The lattice parameter a of Cd4Te2SeS (Pmm2) as a function of share of Cd replaced by Zn: locating the target

For Cd4Te2SeS (Pmm2), we are looking for the share of Cd replaced by Zn that gives a lattice parameter a of 4.2718 Å within 0.0020 Å. Each run is a MACE-MPA-0 calculation in MACE. The available settings are 0, 25, 50, 75 and 100 %, and nothing in between can be run.

Starting from 25 %, we get 4.3952 Å. Since the value is too high and one run can't show the direction, we checked 75 % as well, which gives 4.2722 Å. This is close enough to the target of 4.2718 Å, and we stop after two runs.